Here is our question. At which biaxial strain in the (0001) plane does the maximum zone-centre phonon frequency without LO shift of Co3IrSi4 (R3) reach 433 cm⁻¹, within 2 cm⁻¹? We answer it with MACE-MPA-0 calculations in MACE. Keep in mind that only a few settings are available. They are -3, -2, -1 and 0 %.

Let us start with 0 %. The result is 414 cm⁻¹. A result that is too low at the outermost setting leaves only one direction open. The subsequent run therefore used -2 %, for which the value was 428 cm⁻¹. From the last two runs, a linear estimate gives about -2.7 %. The nearest available setting is -3 %. It yields 440 cm⁻¹. Look at -3 % and -2 %. No other setting lies between them. The target of 433 cm⁻¹ falls between their results. But both results miss the tolerance. So the search ends with -2 % as the closest, at 428 cm⁻¹. Drawing a straight line between the two results gives about -2.4 %.